## Dependence of the work function of Zr3Ga2 (P4/mbm) on thickness of a film with (100) faces

Target: a work function of 3.380 eV ± 0.008 eV for Zr3Ga2 (P4/mbm). Setting varied: thickness of a film with (100) faces. Method: PBE in SIESTA 5.4.2. Crystal structures were taken from earlier PBEsol relaxations. Runs are available only at 3.6, 7.3, 10.9 and 14.5 Å.

We begin at 14.5 Å and obtain 3.221 eV. With the first run at an end of the range and its result too low, the remaining candidates lie on one side. 10.9 Å is run next and gives 3.230 eV.

The change was in the right direction but too small. Going further, to 3.6 Å, gives 3.382 eV. The result matches the target of 3.380 eV within the tolerance, so the search stops after three runs.